The task is to identify, from 10 crystals of four elements, a crystal whose volume per atom equals 13.9 Å³ within 0.8 Å³. I proceed candidate by candidate, calculating the volume per atom with PET-OMat-S in UPET.

For each candidate the mean atomic mass is already known. It is listed in the following table.

| candidate | mean atomic mass (u) |
|---|---|
| ZrWMo2N4 (P-3m1) | 65 |
| TiCoCuPt (P4mm) | 91 |
| NaZnCuTe2 (P-4m2) | 81 |
| ZrHf2Nb2N5 (Imm2) | 70 |
| Hf3Ti2CrN6 (Pm) | 64 |
| CsPbI2Cl (Pmmm) | 126 |
| Al2CuAuTe4 (I-4) | 103 |
| LaBi2ClO4 (P4/mmm) | 82 |
| SrSc2TiO6 (R32) | 32 |
| ZrHf2B2C (P3m1) | 80 |

For crystals of four elements, previous results indicate that the volume per atom is mostly larger when the mean atomic mass is higher. This tells me which candidate to take next. For Hf3Ti2CrN6, the first candidate, I obtain 10.6 Å³. Since the value falls short of the target, the next candidate should have a higher mean atomic mass. I chose ZrHf2Nb2N5 (70 u) and obtained 11.5 Å³. A linear estimate from the last two results places the target near a mean atomic mass of 86 u. The closest remaining candidate is LaBi2ClO4 (82 u), which gives 18.4 Å³. The straight line through the previous two points meets the target at a mean atomic mass near 74 u. I chose ZrHf2B2C, at 80 u, as the nearest remaining candidate and found 13.7 Å³. The search is over: this is the crystal that meets the target of 13.9 Å³.